We search for the biaxial strain in the (0001) plane that brings the volume per atom of ScInN2 (R-3m) to 11.97 Å³ within 0.04 Å³, using PET-OMat-S in UPET 0.3.1. The setup permits calculations at -3.6, -2.4, -1.2 and 0 % and at no other settings.

Starting at 0 %, the result is 12.28 Å³. The current result is too high, and stretching a crystal usually gives it more volume. The search therefore tries -2.4 % next and obtains 11.86 Å³.

With the target bracketed by -2.4 % and 0 %, the next setting is -1.2 %. It returns 12.07 Å³. The search ends without a match. Settings -2.4 % and -1.2 % are neighbours and bracket the target of 11.97 Å³, yet both results fall outside the tolerance. Setting -1.2 % comes closest with 12.07 Å³. Linear interpolation between the two places the target at about -1.8 %.